This section reports on a search for the pressure at which GaHgCl4 (P-1) attains a band gap of 3.869 eV, with a tolerance of 0.006 eV. All runs use HSE06+D3 in VASP. Only the settings 0, 1, 2 and 4 GPa are open to calculation in the present work.

The initial run was made at 4 GPa and produced 3.821 eV. The starting setting was the most extreme one available. Its value fell short of the target. Settings on the far side do not exist, so the search moved the other way. With 1 GPa, the value is 3.867 eV. The tolerance is met, and the search is accordingly closed.